# Finding the pressure that gives W (bcc) a target density

We look for the pressure at which W (bcc) has a density of 18.98 g/cm³, within 0.02 g/cm³, and run SevenNet-l3i5 calculations in SevenNet to find it. For this question, the data set offers runs at 0, 2.5, 5 and 7.5 GPa and nowhere else.

The search begins at 0 GPa, which gives 18.83 g/cm³. The current value is too low, and pressure raises the density. The search therefore continues with 2.5 GPa, where it finds 18.97 g/cm³. That matches the target of 18.98 g/cm³ within the tolerance, and the search ends after two runs.